The question addressed here is at which biaxial strain in the (0001) plane the volume per atom of Ta3ReS8 (P-6m2) reaches 20.077 Å³, within 0.080 Å³. It is answered by r2SCAN+D3(BJ) calculations in VASP 6.6.1. The available runs are restricted to 0, +1.5, +3 and +4.5 %, and no intermediate settings can be computed.

A first calculation at 0 % gives 19.088 Å³. The current value is too low. It is known that stretching a crystal usually gives it more volume. The search therefore moves to +3 %, which yields 20.131 Å³. Since this is within the tolerance, the search terminates here, having required two runs. From interpolation between the calculated points, a value of exactly 20.077 Å³ corresponds to about +2.84 %.